The task is to find the share of S replaced by Se at which the Debye temperature of BaS (rock salt) reaches 242.1 K, within 2.0 K. This is answered by calculations with PET-OMat-S in UPET 0.3.1. A run may be performed at each of the settings 0, 25, 50, 75 and 100 %, but at no other setting.

The first run, at 50 %, gives 223.5 K. This is below the target. To learn which way to go, a second run is made at 75 %, which gives 214.5 K. The last step went in the wrong direction, so the next run is made on the other side, at 0 %. It gives 246.3 K. The target lies between the results at 0 % and 50 %, so the next run is made at 25 %, which lies between them. It gives 234.9 K. Since 0 % and 25 % are adjacent settings whose results enclose the target of 242.1 K, and neither lies within the tolerance, no suitable setting exists. The best available is 0 %, giving 246.3 K. A linear estimate between the two results puts the target at about 9 %.